Among 13 crystals that contain arsenic, we searched for one with a band gap of 1.274 eV, within 0.050 eV, calculating one candidate at a time with VASP 6.6.1 at the HSE03 level. Structural relaxation preceded these calculations and was done with PBE. For every candidate, the mean atomic mass was available beforehand and is given below.

```
candidate,structure,mean atomic mass (u)
B4Sb3As,P-43m,60
GaInAsP,P1,73
AlGaIn4As3P3,Cm,73
GaAlAs2,Pmn2_1,62
RbCd2Hg2As3,P-4m2,117
K6BiAs,P4/mmm,65
Al3GaB2AsP5,Cm,34
AlInSbAs,R3m,85
Al12Sb3As8P,Cm,55
ZnSnAsP,Cc,72
Al2SbAs,P-4m2,63
Ga3AlAs4,Amm2,67
Al3SbAsP,Imm2,51
```

Earlier results for crystals that contain arsenic show that those with a higher mean atomic mass mostly have a smaller band gap. This guides the choice among the candidates.

The first candidate is AlInSbAs, with a calculated band gap of 0.486 eV. Being too low, this led us to a candidate with a lower mean atomic mass, namely Al12Sb3As8P (55 u), for which the calculation gives 1.817 eV. On a linear estimate from the two most recent results, the target corresponds to a mean atomic mass near 67 u. The closest remaining candidate is Ga3AlAs4, at 67 u. Its result is 1.078 eV. With the result below the target, we turned to B4Sb3As, whose mean atomic mass of 60 u is lower, and found 1.235 eV. The search therefore ends with this crystal, which is the one that was sought.